For Mg4SiGeO8 (P3m1), I'm looking for the biaxial strain in the (0001) plane that gives a density of 3.436 g/cm³ ± 0.020 g/cm³, using rigid-ion Morse in LAMMPS. For this check, the available settings are -1.5, 0, +1.5 and +3 %, so the answer has to come from one of those.

Run 1 at 0 % comes out at 3.484 g/cm³. The value so far is too high. Since stretching a crystal usually lowers its density, the next run goes to +3 %, which gives 3.324 g/cm³.

A straight line through the last two runs reaches the target at about +0.9 %. The nearest available setting is +1.5 %, which gives 3.403 g/cm³. Between 0 % and +1.5 % there is no other setting, and the target of 3.436 g/cm³ sits between their results. Neither is within the tolerance. The nearer one is +1.5 %, giving 3.403 g/cm³. Drawing a straight line between the two gives about +0.9 % for the target.